**Search among point defects in crystals that contain gallium for a given maximum gap near the Fermi level**

The question is which of 14 point defects in crystals that contain gallium has a maximum gap near the Fermi level of 1.937 eV, within 0.100 eV. I calculate the maximum gap near the Fermi level with PBEsol in the unnamed plane-wave code, one candidate at a time.

For each candidate, the distance to the site's neighbours is known from earlier calculations:

| candidate | crystal structure | defect | mean distance to neighbours (Å) |
|---|---|---|---|
| YGaO3 | Pnma | Zn-doped, cell of 40 atoms | 2.04 |
| AlGa4InAs6 | Cm | Si-doped, cell of 36 atoms | 2.42 |
| GaIn3O6 | R3 | Zr-doped, cell of 40 atoms | 2.12 |
| GaP | zinc blende | Ta-doped, cell of 32 atoms | 2.41 |
| Al4Ga3AsP6 | R3m | Pb-doped, cell of 42 atoms | 2.66 |
| Ga3In2N5 | R3m | 12.5% Sn | 2.06 |
| Ga3InP4 | Amm2 | Zn-doped, cell of 32 atoms | 2.32 |
| AlGa2InO6 | Cm | Cd-doped, cell of 30 atoms | 2.11 |
| AlGaO3 | Cm | Ti-doped, cell of 30 atoms | 1.89 |
| Ga4AsP3 | Amm2 | Ge-doped, cell of 32 atoms | 2.41 |
| Al4Ga2As3P3 | P3m1 | Zn-doped, cell of 48 atoms | 2.38 |
| Ga2O3 | C2/m | P-doped, cell of 40 atoms | 2.13 |
| Al4GaInN6 | Cm | C-doped, cell of 48 atoms | 1.99 |
| GaIn3AsP3 | Cm | Cd-doped, cell of 32 atoms | 2.53 |

Earlier results for point defects in crystals that contain gallium show that those with a larger distance to the site's neighbours mostly have a smaller maximum gap near the Fermi level. This relation guides the choice among the candidates.

The first calculation, for Ti-doped AlGaO3, gives a maximum gap near the Fermi level of 3.354 eV. Above the target, so next comes P-doped Ga2O3, whose distance to the site's neighbours is larger at 2.13 Å. It gives 1.282 eV. The straight line through the last two results meets the target near a distance to the site's neighbours of 2.05 Å, so I ran Zn-doped YGaO3, whose distance to the site's neighbours of 2.04 Å is the closest left. It gives 3.709 eV. A linear estimate from the last two results points to a distance to the site's neighbours near 2.11 Å. The closest remaining crystal is Cd-doped AlGa2InO6, at 2.11 Å, which gives 1.921 eV. This is the crystal I was looking for, so the search ends here.